Target volume per atom among crystals of space group I4_1/amd

One candidate at a time, MACE-MPA-0 calculations in MACE give the volume per atom of 12 crystals of space group I4_1/amd, until one reaches 8.622 Å³ within 0.300 Å³.

For all candidates, the mean atomic mass is known beforehand:

| candidate | mean atomic mass (u) |
|---|---|
| LiTiO2 | 21.70 |
| LaAsO4 | 46.30 |
| BSbO4 | 32.76 |
| CoPtSi4 | 61.06 |
| NdCuO2 | 59.95 |
| LiLuO2 | 53.48 |
| NaBiTe2 | 121.79 |
| NbMoN2 | 54.22 |
| YAsO4 | 37.97 |
| TiCO4 | 20.65 |
| ScAsO4 | 30.65 |
| TaBiO4 | 75.65 |

The choice is guided by earlier results for crystals of space group I4_1/amd: where the mean atomic mass is higher, the volume per atom is mostly larger as well.

NbMoN2 comes first and gives 10.768 Å³.

This is too high, so a crystal with a lower mean atomic mass is next: LaAsO4, at 46.30 u. It gives 15.415 Å³.

The result for LaAsO4 moved away from the target, against the rule of thumb, so the mean atomic mass does not decide alone. The search continues. Since the value exceeds the target, TiCO4 follows, with a lower mean atomic mass (20.65 u) and a result of 8.678 Å³.

The target of 8.622 Å³ is met by TiCO4, at 8.678 Å³, after three runs.